The question considered is which of 12 crystals of space group P-6m2 reaches a bulk modulus of 235.1 GPa, with a tolerance of 10.0 GPa. The bulk modulus is computed candidate by candidate, with PET-OMat-S in UPET 0.3.1. The volume per atom of each candidate is known from earlier calculations and is listed below.

```
candidate  volume per atom (Å³)
Mg2TeSe                  23.864
Fe2CoPd                  12.605
TaW2C3                   10.883
Ni7Si4                   11.486
TiMoCS                   12.585
Cr3Ge2                   14.156
Al6NiRu                  15.062
NbWMoC3                  10.885
Li2Y2MgSn                24.353
NbCo6W                   11.781
AgAuSn2                  23.995
SiC                      11.121
```

The choice of candidate is guided by earlier results for crystals of space group P-6m2: where the volume per atom is larger, the bulk modulus is mostly lower.

Calculated first, Al6NiRu has a bulk modulus of 125.0 GPa. Since the result is below target, TaW2C3 is chosen for its smaller volume per atom of 10.883 Å³. It gives 342.8 GPa. The straight line through the two most recent results reaches the target at a volume per atom of about 12.949 Å³. Fe2CoPd, whose volume per atom of 12.605 Å³ is nearest, yields 129.9 GPa. On a straight line through the last two points, the target corresponds to a volume per atom of approximately 11.754 Å³. The nearest remaining crystal, NbCo6W (11.781 Å³), gives 238.1 GPa. With this result the target of 235.1 GPa is met within the tolerance, and this crystal is therefore the answer.